Problem: determine the biaxial strain in the (0001) plane that gives MoTeS (R3m) a mean nearest-neighbour distance of 2.5100 Å ± 0.0010 Å. Method: r2SCAN+D3(BJ), as run in VASP 6.6.1. Runs can be carried out at -2.4, -1.6, -0.8 and 0 %, and at no other setting.

A first calculation at 0 % gives 2.5191 Å. So far the value is too high. It is known that stretching a crystal usually moves its atoms apart. The search therefore moves to -1.6 %, with the result 2.5078 Å. With the target enclosed by the runs at -1.6 % and 0 %, we run at -0.8 %, which lies between them, and obtain 2.5133 Å. No setting meets the target. The target of 2.5100 Å lies between the results for -1.6 % and -0.8 %, which are neighbouring settings, but neither result is within the tolerance. The closest is -1.6 %, with 2.5078 Å. A straight line between the two results reaches 2.5100 Å at about -1.28 %.